Target minimum direct gap of CdTe (zinc blende) and the corresponding pressure

The question is at which pressure the minimum direct gap of CdTe (zinc blende) comes to 1.60 eV, within 0.01 eV. It was answered by calculations with HSE06@PBE using GPAW. Prior to these calculations, the structures were relaxed with PBEsol. No settings other than 0, 1, 2 and 4 GPa can be used in the calculations.

Initially, a value of 1.44 eV was obtained at 0 GPa.

With the first run placed at the end of the range and its value found to be too low, the settings on one side were excluded. The calculation at 2 GPa followed and gave 1.60 eV. This lies within the tolerance, and the search was ended after two runs.